### Search over shear strain between [001] and [110] for a target band gap in PbSe (rock salt)

The aim is to find the shear strain between [001] and [110] at which the band gap of PbSe (rock salt) reaches 0.156 eV, within 0.020 eV. This is determined by calculations with SCAN in GPAW. The runs are restricted to the settings 0, +1.8, +3.6 and +5.4 %.

The first run, at +1.8 %, gave 0.416 eV.

The value exceeds the target, and with a single point the direction of change is unknown. A second calculation at +5.4 % gave 0.168 eV. The target of 0.156 eV is thereby met within the tolerance, and the search was stopped.